# Screening crystals that contain oxygen by band gap

Among 13 crystals that contain oxygen, we look for a band gap of 3.2 eV with a tolerance of 0.1 eV. The band gap of each candidate is calculated with LDA in FLEUR, one at a time. All structures had first been relaxed with r2SCAN. The properties were then calculated with another method.

Below, the candidates are listed together with their mean atomic mass, which is known beforehand.

```
candidate	structure	mean atomic mass (u)
Mg5ZnO6	Cmmm	23.6
GaInCu2O4	P-3m1	47.0
BaZrO3	cubic perovskite	55.3
Sr6GeO8	Fm-3m	48.4
LaYSc2O6	P-3m1	41.4
Ca6GeO8	Fm-3m	29.4
WO2	rutile	71.9
PbZrO3	cubic perovskite	69.3
TiRuBi2O6	C2/m	66.3
BeO	P4_2/mnm	12.5
BaSrTi2O6	Fm-3m	41.7
MgCoO2	R-3m	28.8
ReO3	ReO3 type	58.6
```

For crystals that contain oxygen, earlier results give a useful rule: when the mean atomic mass is higher, the band gap is mostly smaller. The choice below follows this rule. First, TiRuBi2O6 is calculated. The result is a band gap of 0.0 eV. Too low. Following the rule of thumb, we pick LaYSc2O6, with a lower mean atomic mass of 41.4 u. The result is 3.1 eV. No further crystals need to be checked, because this result is within the tolerance. This crystal is the one that was looked for.